### Finding a prescribed mean nearest-neighbour distance within crystals of space group P2_1/m

Which of 14 crystals of space group P2_1/m has a mean nearest-neighbour distance of 2.023 Å, to within 0.050 Å? To answer this, the mean nearest-neighbour distance is calculated for one candidate at a time, with r2SCAN in VASP 6.6.1.

The candidates, with their known mean atomic mass, are listed in the following table.

```
candidate   mean atomic mass (u)
CsLuSeS                    104.7
PdPt3Si4                   100.5
Na2H3CO4F                   13.1
KIO3                        42.8
ZrHfSe4                     97.6
InBi                       161.9
NaMoO3F                     31.0
TaNbO5                      50.6
Ti2Ni2PtSi                  72.7
PbSO3                       57.5
MgMnO2                      27.8
KLaSiS4                     47.8
Ag3SnP7                     59.9
SrSO3                       33.5
```

Since earlier results for crystals of space group P2_1/m show the mean nearest-neighbour distance mostly to be larger when the mean atomic mass is higher, the candidates are chosen with this in mind.

For the first candidate, Ag3SnP7, the mean nearest-neighbour distance comes out at 2.310 Å. The result is above the target. We therefore move to a lower mean atomic mass and take SrSO3 (33.5 u), which gives 1.751 Å. The last two results, taken on a straight line, point to a mean atomic mass of about 46.3 u. We therefore take KLaSiS4, whose mean atomic mass of 47.8 u is nearest, and obtain 2.391 Å. From the last two results, a straight line suggests a mean atomic mass of about 39.6 u. The remaining candidate closest to this is KIO3 (42.8 u), giving 2.008 Å. This is the crystal that was sought, so the search stops after four runs.